## Search among films that contain gallium for a given ionisation energy

Which of 10 films that contain gallium has an ionisation energy of 5.060 eV, within 0.040 eV? We calculate the ionisation energy for one candidate at a time with HSE06 in VASP. Structure relaxation was done with PBEsol prior to the calculations listed here. The table lists the band gap of each candidate from earlier calculations.

| candidate | crystal structure | film | band gap (eV) |
|---|---|---|---|
| Ga3SbAs2(100) | I-4m2 | 8.2 Å | 1.4 |
| GaAlAs2(11-20) | R3m | 10.1 Å | 1.4 |
| Al2Ga2InP5(100) | I-4m2 | 3.9 Å | 2.4 |
| AlGaSi2O7(001) | – | 9 Å, Ga at the surface | 5.8 |
| Ga3SbAsP(11-20) | P3m1 | 8.1 Å | 1.5 |
| Ga3Sb2As(100) | I-4m2 | 6.3 Å | 0.5 |
| Ga10Hg5Te4Se6(010) | – | 9 Å, Te at the surface | 1.2 |
| GaIn2As3(010) | Imm2 | 12.6 Å | 1.2 |
| VGaC2(11-20) | P6_3mc | 5.0 Å | 1.0 |
| Ga2InCuO4(11-20) | P-6m2 | 4.5 Å | 0.9 |

Among films that contain gallium, a larger band gap mostly goes with a higher ionisation energy. Earlier results show this, and the search uses it.

The first candidate is AlGaSi2O7(001). Its ionisation energy comes out as 7.945 eV.

The result is above the target. Next is VGaC2(11-20), whose band gap is smaller, at 1.0 eV. It gives 4.873 eV.

Below the target, so we move to a larger band gap. Ga3SbAs2(100) has 1.4 eV and gives 5.042 eV.

This is the crystal the search looked for.